The aim is to find the biaxial strain in the (100) plane at which the strain normal to the plane of La2LuYO6 (Pm) reaches 0.9 %, within 0.2 %. This is determined by calculations with PBE in the unnamed code. Calculations are available only at the following settings: -1.6, -0.8, +0.8 and +1.6 %.

Starting at +0.8 %, the calculation returns -0.9 %. It is known that a crystal that is stretched in a plane usually gets thinner across it. As the value was too low, the search moved to -0.8 %, and the result was 0.9 %. The result agrees with the target of 0.9 % within the tolerance, so no further runs were made.